Finding the biaxial strain in the (0001) plane that gives ZrS2 (CdI2 type) a target band gap

At which biaxial strain in the (0001) plane does the band gap of ZrS2 (CdI2 type) reach 0.562 eV, within 0.004 eV? Calculations with LDA (VWN) in FLEUR answer this. A relaxation with PBE+D3(BJ) preceded these calculations and fixed the structures. Calculations are available only at the following settings: 0, +0.5, +1 and +1.5 %.

The search begins at +1.5 %, with a result of 0.617 eV. Starting at an extreme setting gave a value above the target. The remaining candidates therefore all lie on one side, and +1 % is tried next. The result is 0.589 eV. A straight line through the last two runs reaches the target at about +0.52 %. The nearest available setting is +0.5 %, which gives 0.561 eV. After three runs, the setting +0.5 % gives 0.561 eV and meets the target of 0.562 eV.

The following table summarises each of these runs in the order in which they were made.

| strain (%) | band gap (eV) |
|---|---|
| 1.5 | 0.617 |
| 1 | 0.589 |
| 0.5 | 0.561 |